Films with (11-20) faces that contain sulfur with a given ionisation energy

Which of 11 films with (11-20) faces that contain sulfur has an ionisation energy of 5.86 eV, within 0.07 eV? The ionisation energy is calculated for one candidate at a time with r2SCAN in VASP. Earlier calculations give the following mean nearest-neighbour distances for the candidates.

| candidate | crystal structure | film | mean nearest-neighbour distance (Å) |
|---|---|---|---|
| Cd2HgS3(11-20) | P3m1 | 6.2 Å | 2.49 |
| MgS2(11-20) | R-3m | 3.9 Å | 2.20 |
| Mg3Se2S(11-20) | P3m1 | 4.1 Å | 2.42 |
| YTlS2(11-20) | R-3m | 5.9 Å | 2.77 |
| GeSnSeS(11-20) | R3m | 6.0 Å | 2.45 |
| HgPbS2(11-20) | R3m | 8.2 Å | 2.55 |
| Cd5Te4S(11-20) | R3m | 9.0 Å | 2.71 |
| CdS(11-20) | wurtzite | 6.2 Å | 2.49 |
| Sn3TeSeS(11-20) | P3m1 | 6.4 Å | 2.67 |
| CdHgSeS(11-20) | R3m | 6.4 Å | 2.53 |
| KYS2(11-20) | R-3m | 8.1 Å | 2.76 |

For films with (11-20) faces that contain sulfur, earlier results indicate that the ionisation energy mostly falls as the mean nearest-neighbour distance rises: a larger mean nearest-neighbour distance usually means a lower ionisation energy. This informs the selection.

The first candidate, Cd2HgS3(11-20), gives an ionisation energy of 5.96 eV.

The value is too high. CdHgSeS(11-20) is calculated next, because its mean nearest-neighbour distance of 2.53 Å is larger. The result is 5.81 eV.

The search ends here, as this crystal fulfils the requirement.